Which strain along [0001] under uniaxial stress brings the transverse strain of In2Fe4Co (R-3m) to 0.35 %, within 0.04 %, was established by successive PET-OMat-S calculations with UPET 0.3.1. Only the settings -1.5, -0.75, +0.75 and +1.5 % can be examined, as the runs are restricted to these values.

The value obtained at +1.5 %, the starting point, is -0.37 %. Because a crystal that is stretched in one direction usually shrinks across it, a result that is too low points to the side of the range where +0.75 % lies, and the run at that setting gave -0.18 %. From the last two runs, a linear estimate puts the target at roughly -1.34 %. The closest setting that can be used is -1.5 %, where the value is 0.36 %. This lies within the tolerance, and the search ended there.